To find which of 9 sheets that contain scandium had an ionisation energy of 5.311 eV (tolerance 0.030 eV), I calculated the ionisation energy candidate by candidate using GPAW 26.7.0 with PBEsol. Values of mean nearest-neighbour distance for all candidates were available from earlier calculations, as follows:

| candidate | mean nearest-neighbour distance (Å) |
|---|---|
| ScInSb4Se8Br2 | 2.664 |
| ScSbSe3 | 2.706 |
| Sc2TeSeS | 2.628 |
| Sc2Ge2S5 | 2.571 |
| ScCl3 | 2.474 |
| ScSbTe3 | 2.897 |
| Sc2PbTe4 | 2.936 |
| Sc2GeTe4 | 2.823 |
| Sc2Te3 | 2.849 |

For sheets that contain scandium, a larger mean nearest-neighbour distance had mostly gone with a lower ionisation energy in earlier results. I chose candidates with that in mind.

First I calculated ScSbSe3. Its ionisation energy was 5.540 eV. That was too high, so I took a crystal with a larger mean nearest-neighbour distance next: Sc2GeTe4, with a mean nearest-neighbour distance of 2.823 Å. It gave 5.295 eV. With this crystal inside the tolerance, the search was complete after two runs.